Finding a crystal with a target formation energy among crystals that contain tantalum

Which of 13 crystals that contain tantalum has a formation energy of −3.26 eV/atom, within 0.10 eV/atom? We calculate the formation energy of one candidate at a time with LDA in SIESTA 5.4.2.

The table below shows the mean nearest-neighbour distance of every candidate, taken from earlier calculations.

```
candidate	structure	mean nearest-neighbour distance (Å)
Ta2Nb3As5	R-3m	2.596
TaNbP2	P3m1	2.383
TaNbN	P4/nmm	2.192
TaNbO5	C2/m	1.917
TaWSn2S8	P3m1	2.510
HfTa2NbC4	R3m	2.217
TaVCN	P-6m2	2.046
NaTaO3	P4/mbm	2.062
HfTa2WSi4	Pm	2.521
TaNbWMoAs8	Cm	2.567
Ta6WSi7	C2/m	2.481
TaCr2W2	I4/mmm	2.604
TaSnSe2S2	C2/m	2.537
```

In earlier results for crystals that contain tantalum, candidates whose mean nearest-neighbour distance is larger mostly have a formation energy that is higher. This guides which one the search tries.

We begin with TaCr2W2, which gives 0.06 eV/atom.

To bring the value down, we try TaNbO5, with a mean nearest-neighbour distance of 1.917 Å, which is smaller. It returns −3.21 eV/atom.

The result meets the target of −3.26 eV/atom, so this crystal is the answer.